The question addressed was at which thickness of a film with (010) faces the mean nearest-neighbour distance of ZrO2 (P2_1/c) attains 2.069 Å, within 0.002 Å. It was answered by rigid-ion Morse calculations performed with LAMMPS 22 Jul 2025. For this search, computations are limited to the settings 5.2, 7.9, 10.5 and 13.1 Å.

Initially, 7.9 Å was used, and 2.052 Å was obtained.

With the value below the target and only one run available, a second point was required. At 5.2 Å, 2.028 Å was obtained.

As the last step was in the wrong direction, 10.5 Å, on the other side, was tried next. The result was 2.069 Å.

The target of 2.069 Å is thus met within the tolerance, and the search is ended after three runs.

In the table below, each run described above is given in the order of execution.

```
thickness (Å)  mean nearest-neighbour distance (Å)
7.9                                          2.052
5.2                                          2.028
10.5                                         2.069
```